NbAlFe2 (Heusler): setting the in-plane stress through the choice of biaxial strain in the (001) plane

The aim was an in-plane stress of -6.78 GPa for NbAlFe2 (Heusler), to within 0.60 GPa, by adjusting the biaxial strain in the (001) plane. The calculations used PBE in GPAW 26.7.0. It should be said that the calculations are restricted to -1.5, -0.75, +0.75 and +1.5 %.

At -0.75 %, the calculation gives -3.26 GPa. At this point the result is too high. It is known that more stretching needs more tensile stress, so the search moves to -1.5 %. This gives -6.65 GPa. This meets the target within the tolerance. The search is complete after two runs.